Tuning the band gap of GeN2 (Pa-3) by biaxial strain in the (001) plane

This section locates, by PBEsol calculations in GPAW 26.7.0, the biaxial strain in the (001) plane for which the band gap of GeN2 (Pa-3) equals 2.424 eV within 0.020 eV. All structures used here were relaxed beforehand with r2SCAN. Calculations are available only at 0, +0.5, +1 and +1.5 %.

The first run, at 0 %, gives 2.466 eV. Because the first run, at the end of the range, produced a value above the target, the search continued on the only side left. The run at +0.5 % gave 2.367 eV. Neither 0 % nor +0.5 % reaches 2.424 eV within the tolerance, although the two neighbouring settings bracket it. A linear fit through both results gives about +0.21 %. The best available setting is 0 %, with 2.466 eV.